At what pressure does Ge2SeS (R-3m) attain a volume per atom of 20.595 Å³, to within 0.030 Å³? Calculations with PBE in GPAW 26.7.0 are used to answer this. Within this study, a crystal can be evaluated at 0, 0.5, 1 and 2 GPa only.

At 1 GPa, the initial calculation yields 20.920 Å³. So far the value is too high. It is known that pressure lowers the volume per atom. The search therefore moves to 2 GPa, and the result is 20.613 Å³. This is within the tolerance around the target, and no further runs are needed. The search required two runs in total.